Which of 13 crystals of space group Pmn2_1 reaches a formation energy of -1.7073 eV/atom, within 0.0900 eV/atom? PBEsol calculations in VASP test one candidate at a time. Earlier calculations give the mean nearest-neighbour distance of each candidate:

```json
[
  {"candidate": "ZnCu2SiS4", "mean nearest-neighbour distance (Å)": 2.195},
  {"candidate": "TaNb2VAs2P2", "mean nearest-neighbour distance (Å)": 2.472},
  {"candidate": "GaHO2", "mean nearest-neighbour distance (Å)": 1.380},
  {"candidate": "Ti2Ni2SiGe", "mean nearest-neighbour distance (Å)": 2.395},
  {"candidate": "ScTaSn2", "mean nearest-neighbour distance (Å)": 2.805},
  {"candidate": "TiAl2Ni", "mean nearest-neighbour distance (Å)": 2.589},
  {"candidate": "KAsF4", "mean nearest-neighbour distance (Å)": 2.119},
  {"candidate": "HfSiO4", "mean nearest-neighbour distance (Å)": 1.860},
  {"candidate": "Cd3WN4", "mean nearest-neighbour distance (Å)": 2.012},
  {"candidate": "ZnHgSe2", "mean nearest-neighbour distance (Å)": 2.492},
  {"candidate": "Al2AsP", "mean nearest-neighbour distance (Å)": 2.390},
  {"candidate": "ZrNiGe2", "mean nearest-neighbour distance (Å)": 2.477},
  {"candidate": "AlAgSe2", "mean nearest-neighbour distance (Å)": 2.400}
]
```

The choice is guided by earlier results for crystals of space group Pmn2_1: a larger mean nearest-neighbour distance has mostly come with a higher formation energy.

Starting with ZrNiGe2, the calculated formation energy is -0.5229 eV/atom.

The result is too high. Next comes Cd3WN4, whose mean nearest-neighbour distance is smaller (2.012 Å). It gives -0.0302 eV/atom.

Cd3WN4 breaks the rule of thumb and moves away from the target. Since mean nearest-neighbour distance is not all that counts, the search goes on. To come down, the next choice is GaHO2, whose mean nearest-neighbour distance of 1.380 Å is smaller. It gives -1.6765 eV/atom.

This crystal is the one the search was looking for.